**Screening of crystals that contain nitrogen for a target mean nearest-neighbour distance**

The task is to find which of 10 crystals that contain nitrogen has a mean nearest-neighbour distance of 1.8434 Å, within 0.0200 Å. The mean nearest-neighbour distance is calculated for one candidate at a time with PBEsol in Quantum ESPRESSO.

The mean atomic mass of each candidate is already known and is listed below.

| candidate | structure | mean atomic mass (u) |
|---|---|---|
| Hf2NbCN2 | P-3m1 | 81.7 |
| TaVN2 | P4/mmm | 65.0 |
| YSc5N6 | C2/m | 33.1 |
| NbCrN2 | P4/mmm | 43.2 |
| Al8SiCS2N4 | Amm2 | 23.5 |
| Al4GaBN6 | P3m1 | 22.7 |
| MgBe2N2 | P-3m1 | 14.1 |
| AlBSbN | P3m1 | 43.4 |
| Ti2SN2 | Cmc2_1 | 31.2 |
| HfTiVN3 | P-3m1 | 53.2 |

In earlier results for crystals that contain nitrogen, mean atomic mass and mean nearest-neighbour distance mostly increase together. Candidates are chosen accordingly.

The first candidate is NbCrN2. Its mean nearest-neighbour distance comes out as 2.1096 Å.

Since the value is above the target, MgBe2N2 is chosen next for its lower mean atomic mass of 14.1 u. It yields 1.8511 Å.

The result matches the target, which identifies this crystal as the one sought and ends the search.